At what biaxial strain in the (10-10) plane does the band gap of AlAgS2 (P3m1) come to 1.718 eV, within 0.010 eV? This is answered by calculations with PBEsol, carried out in Elk. Structural relaxation was done beforehand with HSE06, and the values here were calculated on those structures. Calculations exist at -1, -0.5, 0, +0.5 and +1 %. Settings in between were not run.

The search starts at +0.5 %, where the result is 1.605 eV.

The result lies below the target. To learn which way to go, a second run is made at -0.5 %, giving 1.713 eV. This meets the target of 1.718 eV within the tolerance. The search took two runs in total.